This section describes a search over 10 crystals of three elements. The target is a band gap of 4.83 eV, with a tolerance of 0.10 eV, and each band gap is computed with PBE in CP2K, one candidate at a time. Before these calculations, the structures were relaxed with a different method, PBEsol. For every candidate we already know the mean atomic mass, as listed below.

| candidate | structure | mean atomic mass (u) |
|---|---|---|
| ScAlO3 | R3c | 23.99 |
| InOF | R-3m | 49.94 |
| TaNbB2 | Amm2 | 73.87 |
| CaMnF4 | I4/mcm | 28.50 |
| HfNiGe2 | Pmn2_1 | 95.61 |
| CaCuO2 | P4/mmm | 33.91 |
| Sc3In2N5 | I4/mmm | 43.45 |
| Al4CuAu | I422 | 61.41 |
| Cu8SO3 | P-42m | 49.04 |
| IrSnO4 | I4_1md | 62.49 |

In crystals of three elements, as earlier results show, the band gap mostly decreases as the mean atomic mass becomes higher. This served as our guide in the search.

The search begins with Sc3In2N5. Its band gap is 0.29 eV.

The last result falls short, so we go to ScAlO3, where the mean atomic mass is lower (23.99 u). The calculation gives 4.76 eV.

This crystal is the one the search was after. Finding it took two runs in total.